Calculations with PBE in GPAW are run on 15 films with (010) faces, one after the other, until one has an ionisation energy of 7.7 eV within 0.1 eV. Before these calculations, all structures had been relaxed with PBEsol. Earlier calculations provide the band gap for all candidates. They are listed here.

| candidate | crystal structure | film | band gap (eV) |
|---|---|---|---|
| Bi3SbTe3Se3(010) | Cm | 4.2 Å | 1.3 |
| ScAlIn2N4(010) | – | 9 Å, Al at the surface | 0.8 |
| Cd2SnO4(010) | Pbam | 14.9 Å | 0.5 |
| Mg2Zn2Te3S(010) | Cm | 4.3 Å | 3.0 |
| Al2GaP3(010) | Imm2 | 17.4 Å | 1.2 |
| Si2GeN4(010) | P2_1/m | 6.0 Å | 1.7 |
| TaAlO4(010) | Pbcn | 16.9 Å | 3.1 |
| Al2GaInN4(010) | – | 12 Å, Ga at the surface | 1.4 |
| ZnCd2SeS2(010) | Imm2 | 18.2 Å | 1.4 |
| Al2GaInP4(010) | Cm | 3.9 Å | 2.0 |
| GaAlAs2(010) | Cm | 8.0 Å | 1.1 |
| V2O5(010) | – | 12 Å, O at the surface | 1.1 |
| TeO2(010) | P2_12_12_1 | 4.9 Å | 2.9 |
| ZrTiO4(010) | Pc | 5.0 Å | 3.2 |
| Sn2TeS(010) | Cm | 8.5 Å | 0.7 |

The choice is guided by earlier results for films with (010) faces. In these, the ionisation energy is mostly higher where the band gap is larger. The search begins with GaAlAs2(010). The calculated ionisation energy is 5.1 eV. The value is below the target, so we pick a larger band gap. ZrTiO4(010) has 3.2 eV and gives 7.7 eV. This is the crystal sought. The search ends after two runs.